# Search over biaxial strain in the (001) plane for a target effective electron mass of Ga3Fe (P4_2/mnm)

At which biaxial strain in the (001) plane does the effective electron mass of Ga3Fe (P4_2/mnm) reach 0.97 mₑ, within 0.01 mₑ? Calculations with LAK in VASP 6.6.1 answer this. The structures were relaxed with r2SCAN before these calculations. The available settings are limited to -1.2, 0, +1.2 and +2.4 %.

The first run is at +2.4 % and gives 1.08 mₑ.

The first run used an end setting. Its result is too high. So the remaining candidates all lie on one side. The run at 0 % comes next. It yields 0.97 mₑ. This matches the target of 0.97 mₑ within the tolerance. The search stops here.